Out of 10 point defects in crystals that contain tungsten, we want the one with a substitution energy of 5.93 eV, within 0.20 eV. Calculations use PBEsol in the unnamed plane-wave code and treat one candidate at a time.

Previous calculations have already given the change in volume per atom of all candidates, summarised below.

```
candidate,crystal structure,defect,change in volume (%)
WB3,R-3m,"Al-doped, cell of 32 atoms",3.48
NbWSi2C4,P3m1,"B-doped, cell of 32 atoms",0.87
Pt2W,Immm,"Ta-doped, cell of 27 atoms",0.48
WP2,Cmc2_1,"Ge-doped, cell of 36 atoms",0.63
ZnWO4,P2/c,"As-doped, cell of 24 atoms",23.65
Ta2WMoC4,Amm2,"N-doped, cell of 24 atoms",-0.48
Rh3W,P6_3/mmc,"Mo-doped, cell of 24 atoms",-0.08
W4Si7Ge,Amm2,"Zn-doped, cell of 36 atoms",0.33
TaWC,P3m1,"O-doped, cell of 27 atoms",0.09
ReWO6,Pmma,"N-doped, cell of 32 atoms",0.56
```

For point defects in crystals that contain tungsten, earlier results suggest a simple rule: a larger change in volume per atom usually means a higher substitution energy. We let this rule steer the search. Our first candidate, Zn-doped W4Si7Ge, gives 0.94 eV. With the value too low, the next choice is Al-doped WB3, which has a larger change in volume per atom of 3.48 % and gives 3.82 eV. As the value falls short of the target, the next candidate is chosen with a larger change in volume per atom. This is As-doped ZnWO4 (23.65 %), which yields 5.99 eV. This crystal matches the target of 5.93 eV, and the search ends after three runs.